### Which of the crystals of space group P31m has the wanted formation energy

The aim is a formation energy of -0.4021 eV/atom, within 0.0400 eV/atom, among 9 crystals of space group P31m. Each candidate gets its own LDA calculation in CP2K 2026.2. Below, each candidate with its mean atomic mass, which is known beforehand.

| candidate | mean atomic mass (u) |
|---|---|
| Al5GaN6 | 24.06 |
| Al3GaIn2N6 | 38.70 |
| Si2GeSn | 61.88 |
| Al2GaIn9N12 | 55.21 |
| GeSn2Pb3P6 | 93.12 |
| Al6As2PN3 | 32.06 |
| Cu6I3Br2F | 78.40 |
| Ge2SnPb3P6 | 89.28 |
| Al6As3P2N | 38.55 |

Earlier results for crystals of space group P31m show that those with a higher mean atomic mass mostly have a higher formation energy. This guides the choice among the candidates.

The search starts with Al3GaIn2N6, whose formation energy comes out at -1.0153 eV/atom.

Below target, so the next pick is Si2GeSn, whose mean atomic mass, 61.88 u, is higher. Result: 0.0871 eV/atom.

The two most recent results, joined by a straight line, point to a mean atomic mass of roughly 51.59 u. Al2GaIn9N12, with 55.21 u, is the nearest remaining candidate, and its calculation gave -0.4395 eV/atom.

Found it. This crystal meets the tolerance after three runs.